**Identifying a crystal with a specified mean nearest-neighbour distance among crystals of space group P4/mmm**

Among 16 crystals of space group P4/mmm, a crystal is sought whose mean nearest-neighbour distance lies within 0.0400 Å of 2.1792 Å. The mean nearest-neighbour distance is obtained candidate by candidate from LDA calculations in GPAW.

For all candidates the mean atomic mass is available in advance. The values are as follows.

| candidate | mean atomic mass (u) |
|---|---|
| Al8CoNi3 | 37.57 |
| ZnPt | 130.23 |
| NbMo2 | 94.94 |
| WClO2 | 62.82 |
| Al3NiCu2 | 44.46 |
| ZrHf3N4 | 85.34 |
| GaCuSe2 | 72.80 |
| TlPd5Se | 116.49 |
| Al4CoIr | 59.85 |
| CsLiBr2 | 74.91 |
| CaTi2PbO6 | 43.90 |
| AuSe3 | 108.47 |
| Sn2TeSe | 111.00 |
| Mg4GeSn | 48.09 |
| Ca2ZrPbO6 | 47.46 |
| FeRuSi4 | 44.88 |

Within crystals of space group P4/mmm, earlier results suggest that the mean nearest-neighbour distance is mostly larger where the mean atomic mass is higher. The candidates are chosen with this in mind.

The first candidate is NbMo2, whose mean nearest-neighbour distance comes out as 2.7171 Å. Because the result is too high, a candidate with a lower mean atomic mass followed, namely Ca2ZrPbO6 with 47.46 u. The calculated value is 2.1977 Å. As this agrees with the target of 2.1792 Å, the crystal in question is the one sought, found after two runs.